**Search of crystals of four elements for a set value of effective hole mass**

This section records a search among 11 crystals of four elements for one with an effective hole mass of 0.583 mₑ, with a tolerance of 0.060 mₑ. Candidates are calculated one after another with revTPSS using VASP 6.6.1.

Values of the band gap for all candidates, obtained in earlier calculations, are collected in the table below.

| candidate | band gap (eV) |
|---|---|
| ZrHf2TiO8 (I-42m) | 3.40 |
| LaYAl2O6 (P-3m1) | 3.44 |
| Li2TaAsO6 (R-3) | 2.86 |
| Sc4AlGaN6 (Cmmm) | 0.36 |
| Sc3Ga3WO12 (R3) | 3.27 |
| LuAlGa2O6 (R3) | 3.37 |
| Nb4Co4Si3Ge (P-43m) | 0.92 |
| KScHf2O6 (Amm2) | 3.55 |
| HfSnPb2O6 (P4/mmm) | 2.44 |
| BaZr2PbO6 (Amm2) | 3.40 |
| ScInB2S6 (R-3) | 1.42 |

Among crystals of four elements, a larger band gap has mostly gone with a larger effective hole mass in earlier results, and the choice of candidates is guided by this.

First, LuAlGa2O6 is calculated, giving an effective hole mass of 1.903 mₑ.

The value is too high. A crystal with a smaller band gap is taken next, ScInB2S6 (1.42 eV), and gives 0.640 mₑ.

Being within the tolerance, this crystal satisfies the search, and no further candidates are examined.